The task is to identify which of 9 crystals that contain antimony has a shear modulus of 27.5 GPa within 1.0 GPa. Candidates are calculated one after another with MACE-MPA-0+D3(BJ), using MACE 0.3.16.

Earlier calculations provide the mean nearest-neighbour distance of every candidate, as summarised in the table below.

| candidate | mean nearest-neighbour distance (Å) |
|---|---|
| Ga4In3Sb4As3 (R3m) | 2.60 |
| Ga3In3Sb4P2 (Cm) | 2.54 |
| BiSb3S6 (Cm) | 2.69 |
| Al2GaIn5Sb2P6 (Pm) | 2.50 |
| Al2Ga5InSb2P6 (Pm) | 2.40 |
| AlGa5Sb6 (C222) | 2.65 |
| In3SbAs2 (Cmc2_1) | 2.68 |
| Y2TaSbO8 (P2) | 2.00 |
| Y2BiSb3Br2O8 (I4mm) | 2.33 |

For crystals that contain antimony, a larger mean nearest-neighbour distance has been found in earlier results to go mostly with a lower shear modulus, and the selection was guided accordingly. For Ga4In3Sb4As3, the first candidate, the shear modulus is calculated to be 22.0 GPa. With the result below the target, Ga3In3Sb4P2 is selected next for its smaller mean nearest-neighbour distance of 2.54 Å. This yields 22.4 GPa. This result is too low, so a crystal with a smaller mean nearest-neighbour distance is taken next: Al2GaIn5Sb2P6, with a mean nearest-neighbour distance of 2.50 Å. It gives 22.0 GPa. The result for Al2GaIn5Sb2P6 departs from the target despite the rule of thumb. Since the mean nearest-neighbour distance is evidently not all that matters, the search is continued with the remaining candidates. Since the value is too low, the search moves to a smaller mean nearest-neighbour distance. For Al2Ga5InSb2P6, with 2.40 Å, 28.2 GPa is obtained. As this value lies within the tolerance of the target, the search among the crystals was concluded with this candidate.